**Search among crystals that contain cadmium for a given volume per atom**

Of 11 crystals that contain cadmium, one is sought whose volume per atom comes to 26.4 Å³, within 0.5 Å³. Each candidate is calculated in turn with PBEsol in the unnamed plane-wave code. The table lists the known mean atomic mass of every candidate.

```
candidate            mean atomic mass (u)
CdPb3S4 (Pm-3m)                    107.78
BeCd3S4 (I-42m)                     59.31
Cd2PbTe2Se (Cm)                    127.70
BaCd (CsCl type)                   124.87
Cd2TeSe (P3m1)                     107.85
CdPb4Te5 (I4/m)                    157.92
Cd5TeS4 (I-4m2)                     81.79
Zn3CdSe4 (Pmm2)                     78.05
CdAg2SnSe4 (I-42m)                  95.34
Ti12TlCd2Sn (P-6m2)                 70.14
ZnCdSi2Bi4 (I-4)                   133.73
```

Earlier results for crystals that contain cadmium show that those with a higher mean atomic mass mostly have a larger volume per atom. This guides the choice among the candidates. First comes Cd2PbTe2Se. Its volume per atom is 34.2 Å³. To lower the result, a crystal with a lower mean atomic mass is taken: Cd5TeS4 (81.79 u). Its result is 26.4 Å³. The result lies within the tolerance, so this crystal is the one sought. The search took two runs.